The aim is to find the pressure at which the c-axis Drude plasma energy of IrO2 (rutile) reaches 3.258 eV, to within 0.005 eV. Calculations with PBEsol in VASP are used for this. Calculations are restricted to 0, 2, 4 and 8 GPa, with no values in between.

At 0 GPa, the first result is 3.225 eV. Because the opening run sat at an extreme of the range and fell short, the search can move in one direction only. 2 GPa is next and yields 3.257 eV. That is close enough to 3.258 eV, and the search finishes here.